This search looked for the biaxial strain in the (001) plane at which ZrWO5 (Pm) had a volume per atom of 14.13 Å³, within 0.03 Å³. All runs used r2SCAN in VASP. Calculations were possible only at -1, 0, +1 and +2 %, so the search was restricted to these settings.

A first run was made at +1 %. It gave 13.91 Å³.
So far the value had been too low. It is established that stretching a crystal usually gives it more volume, so +2 % was chosen for the next run, and it gave 14.14 Å³.
The value fell within the tolerance around the target of 14.13 Å³, which ended the search.
An interpolation between the runs gave about +1.96 % as the setting for exactly 14.13 Å³.